We sought, among 8 crystals of space group R-3m that contain iridium, one with a net spin moment per atom of 1.732 μB, within 0.040 μB. The net spin moment per atom was calculated for one candidate at a time, using PBE+U in VASP.

Values of the volume per atom from earlier calculations are available for all candidates and are collected in the table below.

| candidate | volume per atom (Å³) |
|---|---|
| Gd3Au2Ir7 | 18.6 |
| Gd4Ir9Ge5 | 17.8 |
| Gd4Ir9Si5 | 17.0 |
| Eu4Rh3Ir7B4 | 15.8 |
| Ca2GdGa7Ir2 | 19.4 |
| Gd2Au2Ir15 | 16.8 |
| EuIr12B6 | 13.2 |
| Ba3Mn2IrO9 | 14.2 |

Among crystals of space group R-3m that contain iridium, a larger volume per atom has mostly gone with a larger net spin moment per atom in earlier results. The search was guided by this relation.

Starting with Ba3Mn2IrO9, we obtain a net spin moment per atom of 0.530 μB. Being too low, the value calls for a larger volume per atom. For Gd3Au2Ir7, with 18.6 Å³, the result is 1.741 μB. This crystal is therefore the one sought, and the search ended after two runs.